At what strain along [0001] under uniaxial stress does the c-axis lattice thermal conductivity at 300 K of SiC (wurtzite) reach 542 W/(m K), to within 9 W/(m K)? This is answered with a series of PBEsol calculations in GPAW. The permitted settings are fixed at -2.4, -1.2, 0, +1.2 and +2.4 %, and no other values can be requested.

The search begins with a run at 0 %. The result is 461 W/(m K). Since the value is too low and one run gives no sense of direction, -1.2 % is tried next. The result is 508 W/(m K). Drawing a straight line through the two most recent points suggests about -2.1 %. The closest setting that can be used is -2.4 %, yielding 542 W/(m K). This lies within the tolerance, so the search ends.